# Finding the biaxial strain in the (001) plane that gives AlGaS3 (Cc) the wanted mean nearest-neighbour distance

Let's find which biaxial strain in the (001) plane brings the mean nearest-neighbour distance of AlGaS3 (Cc) to 2.2366 Å, within 0.0005 Å. The calculations use PBEsol in VASP. The set of possible runs is limited to -1.5, -0.75, 0, +0.75 and +1.5 %.

We start at 0 % and get 2.2341 Å. The current value is too low. It is known that stretching a crystal usually moves its atoms apart. Following that, the next setting is +1.5 %, with a result of 2.2379 Å. Using a straight line through the two latest runs, we'd expect the target at about +0.99 %. We run the nearest setting, +0.75 %, and get 2.2365 Å. Since this is within the tolerance of the target value, there is no need for another run.